# How we picked a crystal by its band gap from crystals that contain indium

The question was which of 13 crystals that contain indium had a band gap of 1.591 eV, within 0.060 eV. We calculated the band gap one candidate at a time, with PBE in the unnamed code. The mean atomic mass of every candidate was already known and was listed as follows.

```
candidate	structure	mean atomic mass (u)
In6Sb3AsP2	P31m	99.26
CaInAs	P-62m	76.61
In2Ag2IBr2Cl	P4mm	95.94
Al3Ga2InP6	Cm	43.42
ZnIn2GeO6	P-6m2	46.36
AlInAsP	P3m1	61.92
AlGaIn2AsP3	Pmm2	61.77
GaInN2	Pna2_1	53.14
AlGa2InO6	Cm	37.72
AlGa4In3Sb8	Pm	101.53
AlGaIn3As3N2	Cm	69.39
GaInO3	P6_3/mmc	46.51
InTlP2	R3m	95.29
```

The choice was guided by earlier results for crystals that contain indium, where those with a higher mean atomic mass mostly had a smaller band gap. We picked GaInO3 to start with, and it came out at 1.335 eV. With the result below the target, we chose Al3Ga2InP6, which had a lower mean atomic mass at 43.42 u, and got 1.553 eV. That matched the target of 1.591 eV, and the search ended after two runs.